Among 10 crystals that contain germanium, which reaches a band gap of 1.7 eV to within 0.1 eV? SIESTA 5.4.2 calculations with LDA, one candidate at a time, will tell. All crystal structures had been relaxed with PBEsol before these calculations. The table gives the known mean atomic mass of every candidate.

```
candidate           mean atomic mass (u)
FeGe (P6/mmm)                         64
GeC (R-3m)                            42
Ca2ZrGeO6 (Amm2)                      34
Cs2Ge2BrCl5 (Cmmm)                    67
CoNiPd2Ge2 (P-6m2)                    79
Ti2GePbO6 (P4/mmm)                    47
W3Si4Ge2 (Fmm2)                       90
HfGe3O8 (Amm2)                        44
TaIr6SiGe (P-6)                      159
Ti3Ir3Si2Ge (P-6)                     94
```

Guide for the choice: in earlier results for crystals that contain germanium, the band gap was mostly smaller where the mean atomic mass was higher.

The calculation for FeGe, the first candidate, yields 0.0 eV. Too low, so next comes a crystal with a lower mean atomic mass: Ca2ZrGeO6, at 34 u. It gives 2.7 eV. The linear estimate is a mean atomic mass of about 45 u. Of the remaining candidates, HfGe3O8 comes closest with 44 u, and it gives 1.7 eV. Done: HfGe3O8, with 1.7 eV.